We next determine the biaxial strain in the (0001) plane that gives Co2Cu4Pt (R3m) a volume per atom of 11.469 Å³, within 0.030 Å³, through a series of EAM calculations in LAMMPS 22 Jul 2025. Runs are available at -3.6, -2.4, -1.2 and 0 % and at no other settings.

At 0 %, the starting point, the result is 12.033 Å³. The value so far is too high. Since stretching a crystal usually gives it more volume, the next run moved to -1.2 %, which gave 11.849 Å³. From a straight line through the last pair of results, the target should be reached near -3.7 %. The nearest setting available to us is -3.6 %, and it yields 11.461 Å³. That result lies within the tolerance, and no further runs were needed. The search took three runs in total.